# Going through point defects in crystals that contain tungsten to match a substitution energy

The goal is to find, among 11 point defects in crystals that contain tungsten, one with a substitution energy of -0.423 eV to within 0.100 eV. We compute the substitution energy candidate by candidate, using PET-OMAD-S in UPET. We can write down the change in volume per atom for each candidate, since earlier calculations already give it:

| candidate | crystal structure | defect | change in volume (%) |
|---|---|---|---|
| WMoO6 | P4cc | Nb-doped, cell of 32 atoms | 1.565 |
| NbWMo | P3m1 | Zr-doped, cell of 27 atoms | 0.591 |
| WSi2 | I4/mmm | Pd-doped, cell of 27 atoms | 0.615 |
| NbWMoC3 | P3m1 | N-doped, cell of 24 atoms | -0.465 |
| TaNb2Ru2W | P4mm | Hf-doped, cell of 24 atoms | 0.580 |
| TaW7N8 | Pm | Ti-doped, cell of 32 atoms | -0.544 |
| WMoSi3Ge | P4mm | Pb-doped, cell of 24 atoms | 3.201 |
| Ba2MgWO6 | Fm-3m | Nb-doped, cell of 40 atoms | 0.498 |
| W2B | I4/mcm | Al-doped, cell of 24 atoms | 2.916 |
| Ti2Al9W | P4/mmm | Sc-doped, cell of 24 atoms | 1.471 |
| Ti3WC4 | R-3m | Hf-doped, cell of 32 atoms | 1.503 |

So for point defects in crystals that contain tungsten, earlier results say the change in volume per atom and the substitution energy mostly rise together. A larger change in volume per atom tends to mean a higher substitution energy, and we pick on that basis. We start with Hf-doped Ti3WC4, whose substitution energy comes out as 0.165 eV. That is too high, so a crystal with a smaller change in volume per atom comes next: Sc-doped Ti2Al9W, with a change in volume per atom of 1.471 %. It gives -0.421 eV. So the search ends at Sc-doped Ti2Al9W, with -0.421 eV, after two runs.